# Choice of pressure for a required lattice parameter c in NbWO5 (I4mm)

Task: find the pressure at which the lattice parameter c of NbWO5 (I4mm) reaches 9.20 Å, within 0.02 Å. Calculations use PBE in CP2K. Results can be obtained only for 0, 1.5, 3, 4.5 and 6 GPa.

The first run is at 0 GPa. It gives 9.35 Å.

It is known that pressure usually shortens the lattice parameters. The value is too high, so 3 GPa is the next setting. It gives 9.19 Å.

The result is close enough to 9.20 Å. The search ends here, after two runs.

For reference, interpolation puts exactly 9.20 Å at about 2.81 GPa.